Selection of a crystal from films with (100) faces for a set ionisation energy

Among 8 films with (100) faces, a crystal with an ionisation energy of 6.78 eV, to within 0.05 eV, was sought. Candidates were calculated one after another with PBE0, using the unnamed code. The crystal structures had been relaxed beforehand with r2SCAN.

The table below gives the band gap of every candidate, as known from previous calculations.

```
candidate	crystal structure	film	band gap (eV)
MgCdHg3S5(100)	Imm2	8.3 Å	2.70
In3AsP2(100)	Imm2	8.4 Å	2.48
SrBiClO2(100)	Cmcm	11.4 Å	3.58
Sr2GaSbO6(100)	I4/m	11.0 Å	3.32
FeAs2(100)	Pnnm	7.9 Å	0.42
ZrSO(100)	P4/nmm	10.7 Å	3.11
GaAlN2(100)	P-4m2	14.1 Å	4.12
Ga2In3As5(100)	Imm2	4.2 Å	2.84
```

Earlier results for films with (100) faces showed that those with a larger band gap mostly had a higher ionisation energy, and this guided the choice of candidates.

1. For Ga2In3As5(100), the first candidate, the calculated ionisation energy was 5.95 eV.
2. To raise the result, a candidate with a larger band gap was selected, namely GaAlN2(100) (4.12 eV). It gave 6.77 eV.

With this result the search was complete, as the crystal met the target.